For MgZn7O8 (Pm), we look for the biaxial strain in the (010) plane at which the density comes to 5.15 g/cm³ within 0.01 g/cm³. All runs use PET-OMat-S and are done in UPET. Runs can be done at -1.6, -0.8, 0, +0.8 and +1.6 %, but not at any setting in between or beyond.

The first run, at 0 %, gives 5.11 g/cm³.

Physics helps here: stretching a crystal usually lowers its density. As the current value is too low, we move to −0.8 %. The result is 5.15 g/cm³. That is close enough to the target of 5.15 g/cm³, so the search ends after two runs.